**Selecting from crystals of two elements by density**

This search covers 14 crystals of two elements. It seeks a density of 11.533 g/cm³ (tolerance 0.400 g/cm³) and calculates it with PBEsol in VASP for one candidate at a time. The mean atomic mass of each candidate is already known:

| candidate | structure | mean atomic mass (u) |
|---|---|---|
| Li2S | Pnma | 15.3 |
| Mg3As2 | P4_2/nmc | 44.6 |
| Co2Ag | I4/mcm | 75.2 |
| TiIn2 | I4/mmm | 92.5 |
| NaN3 | R-3m | 16.3 |
| Rh3Mo2 | P-3m1 | 100.1 |
| OsSi | CsCl type | 109.2 |
| Au2P | cubic Laves | 141.6 |
| Si9Sn | I-4 | 37.1 |
| CoAg3 | Cmmm | 95.6 |
| ZnPd2 | Pnma | 92.7 |
| PtSe | P4_2/m | 137.0 |
| InS | Pnnm | 73.4 |
| Zr4C3 | R-3m | 57.3 |

The choice is guided by earlier results for crystals of two elements: where the mean atomic mass is higher, the density is mostly higher as well.

1. Calculated first, ZnPd2 has a density of 10.944 g/cm³.
2. Too low, so next is Rh3Mo2, with its higher mean atomic mass (100.1 u). It comes out at 11.592 g/cm³.

This is the crystal that was sought, and the search ends.